Finding the strain along [001] under uniaxial stress that sets the volume per atom of MnNi3 (P4/mmm)

Here the strain along [001] under uniaxial stress is varied until the volume per atom of MnNi3 (P4/mmm) lies within 0.004 Å³ of 11.176 Å³. Every run uses PBE and the program VASP 6.6.1. Only the settings -1.6, -0.8, 0, +0.8 and +1.6 % can be computed. Intermediate values are not available.

The first run, at 0 %, gives 11.184 Å³. As the current value is too high and stretching a crystal usually gives it more volume, the search moves to -0.8 %. This gives 11.163 Å³. The search therefore ends without a setting that satisfies the tolerance. Settings -0.8 % and 0 % are neighbours and their results bracket 11.176 Å³, yet both miss it by too much. The best we can offer is 0 %, with 11.184 Å³, and a linear estimate puts the target at about -0.30 %.